The search looks among 11 crystals that contain indium for one with a band gap of 1.8 eV, within 0.1 eV. Each candidate is calculated in turn with r2SCAN+rVV10 in VASP 6.6.1. The geometries come from an earlier relaxation with r2SCAN.

The table below gives the known mean atomic mass of every candidate.

```
candidate    structure  mean atomic mass (u)
MgInAg2        Heusler                 88.72
AlGa3In2As6         Cm                 76.28
ZnIn2GeO6        P-6m2                 46.36
AlGaIn2Sb4          Cm                101.67
ScInO3             R32                 41.55
InCl              Cmcm                 75.13
Sc2AlInN4         P2/m                 35.97
InBr              Cmcm                 97.36
Y2Sc3InN6         C2/m                 42.63
In2CuSnO6        P-6m2                 50.79
InCoSn2          P-6m2                102.79
```

The search was guided by earlier results for crystals that contain indium. In these, the band gap is mostly smaller where the mean atomic mass is higher. The search begins with Y2Sc3InN6, which gives 1.0 eV. The result is too low. The next crystal, Sc2AlInN4, has a lower mean atomic mass of 35.97 u. It yields 1.8 eV. This crystal is therefore the one sought.